I searched for the biaxial strain in the (100) plane that gave PbS2 (I4/mcm) a strain normal to the plane of -0.63 % within 0.10 %, calculating each setting with SevenNet-l3i5 in SevenNet 0.13.0. I was limited to runs at -1, -0.5, +0.5 and +1 %, so no intermediate settings were tried.

The first run, at -1 %, gave 1.22 %.

Since a crystal that is stretched in a plane usually gets thinner across it and the current value was too high, the next run went to +0.5 %. That run gave -0.60 %. That met the target: at +0.5 % the value was -0.60 %, against -0.63 %, after two runs in total.